We want the biaxial strain in the (001) plane at which Si2GeN4 (Imma) has a minimum direct gap of 1.393 eV, to within 0.005 eV, and we find it with GFN1-xTB calculations in tblite. The choice is limited to the settings that can actually be calculated, namely -2.4, -1.6, -0.8 and 0 %.

To begin with, a run at 0 % gives 1.290 eV. The opening run sat at one end of the range of settings, and its value was too low. With only one direction left to explore, we move to −1.6 %, which produces 1.359 eV. A linear estimate from the last two runs points to about −2.39 %. The nearest setting we can use is −2.4 %, and it gives 1.395 eV. That is within the tolerance, so the search ends here after three runs.